### Finding the strain along [11-20] under uniaxial stress that sets the volume per atom of WSiC2 (P6_3mc)

Goal: find the strain along [11-20] under uniaxial stress that gives WSiC2 (P6_3mc) a volume per atom of 11.937 Å³, to within 0.020 Å³. Each run is a PBE calculation in GPAW 26.7.0. The search is limited to -3, -1.5, 0, +1.5 and +3 %. Runs at other settings are not possible.

A first calculation at 0 % returns 11.790 Å³. The value so far is too low. Since stretching a crystal usually gives it more volume, the next setting is +3 %. It gives 11.973 Å³. The target lies between the results at 0 % and +3 %. So we try +1.5 %, between them. It gives 11.883 Å³. The search ends without a match. The target of 11.937 Å³ falls between the results for +1.5 % and +3 %, but both miss the tolerance. +3 % comes closest, at 11.973 Å³. Linear interpolation gives about +2.4 % for the target.